Among 10 single layers, we look for one with an electron affinity of 5.39 eV, to within 0.07 eV. Candidates are calculated one after another with optB86b-vdW in VASP. Before these calculations, the structures were relaxed with PBE+D3(BJ).

Earlier calculations give the band gap for each candidate, as listed below.

```
candidate   band gap (eV)
MgCdCl4               4.2
PtSnS4                1.2
GaInSe2               1.6
Bi4Te2Se3S            0.8
WMo2S6                1.7
InSe                  1.6
HfS3                  1.0
WSeS                  1.8
YCl3                  5.0
ZrSnS4                0.2
```

Among single layers, a larger band gap has mostly gone with a smaller electron affinity in earlier results. The search uses this as a guide.

1. The first candidate is WMo2S6. Its electron affinity comes out at 4.28 eV.
2. The value is below the target. The next candidate, ZrSnS4, has a smaller band gap of 0.2 eV and yields 6.40 eV.
3. Since the value exceeds the target, we move to a larger band gap and take GaInSe2, whose band gap is 1.6 eV. The result is 4.36 eV.
4. To raise the result, Bi4Te2Se3S is taken next, with a smaller band gap of 0.8 eV. It gives 4.91 eV.

The search ends without a match. From the results so far and the rule that guided the search, the wanted crystal should have a band gap between 0.2 eV and 0.8 eV, but none of the untried candidates falls in that interval. The closest result was that of Bi4Te2Se3S, at 4.91 eV.